I want to know at what pressure the density of W2N3 (P6_3/mmc) comes to 12.174 g/cm³, within 0.030 g/cm³, and I determine this from rVV10 calculations run in the unnamed code. Runs are available only at 0, 1.5, 3, 4.5 and 6 GPa.

Starting point: 0 GPa, with a result of 11.807 g/cm³. Status: the value is too low. From physics, pressure raises the density. I therefore ran 3 GPa next, which returned 12.129 g/cm³. Since the change went the right way but fell short, the next setting is 4.5 GPa, further along. Result: 12.257 g/cm³. The search ends without a match. Between the neighbouring settings 3 GPa and 4.5 GPa the result crosses 12.174 g/cm³, but neither run is within tolerance. I record 3 GPa as the closest, with 12.129 g/cm³, and estimate by straight-line interpolation that 12.174 g/cm³ would be reached at about 3.5 GPa.